# InBr (Cmcm): biaxial strain in the (010) plane required for a given volume per atom

Objective: a volume per atom of 28.925 Å³ ± 0.070 Å³ for InBr (Cmcm), reached by adjusting the biaxial strain in the (010) plane. Method: PBEsol, run in VASP. No settings other than -4.5, -3, -1.5 and 0 % can be run.

A first run at 0 % gives a value of 30.268 Å³. Status: the value is too high. It is known that stretching a crystal usually gives it more volume. Setting −1.5 % lies on the side this indicates, and its result is 29.747 Å³. By a linear estimate the target lies at about −3.9 %. The nearest setting, −4.5 %, is run next and gives 28.898 Å³. This agrees with the target within tolerance, which ends the search.